Effective electron mass across crystals that contain zirconium: finding a crystal with a set value

The task is to find, among 14 crystals that contain zirconium, a crystal whose effective electron mass is 0.271 mₑ within 0.060 mₑ. Each candidate is computed in turn with PBEsol in GPAW 26.7.0.

Before starting, we collect the minimum direct gap of each candidate from earlier calculations in a table.

| candidate | structure | minimum direct gap (eV) |
|---|---|---|
| Ba2Zr6BCl17 | I4/m | 1.1 |
| Zr3Si3N8 | C2 | 1.5 |
| BaZrSnPbO6 | Pmmm | 3.2 |
| BaZrPb2O7 | Imma | 0.6 |
| ZrHf3Se8 | P-42m | 0.3 |
| SrCaZr2O6 | Imm2 | 3.7 |
| Ba3ZrTi2O9 | P4mm | 2.0 |
| ZrPbSeO2 | P4/mmm | 0.9 |
| BaCaZrTiO6 | F-43m | 2.4 |
| Zr2SN2 | P-3m1 | 1.6 |
| CaZrAl2O6 | P4/mmm | 2.4 |
| ZrCdN2 | R-3m | 2.2 |
| ZrHfSi2O8 | I-4m2 | 5.1 |
| ZrSi2GeO8 | C2 | 4.5 |

To guide the choice, we use a trend from earlier results for crystals that contain zirconium: those with a larger minimum direct gap mostly have a larger effective electron mass. The first candidate is Ba2Zr6BCl17, whose effective electron mass comes out as 1.780 mₑ. Too high, then. Next is BaZrPb2O7, whose minimum direct gap of 0.6 eV is smaller, and it yields 0.263 mₑ. Here we have found the crystal in question, and no further run is needed.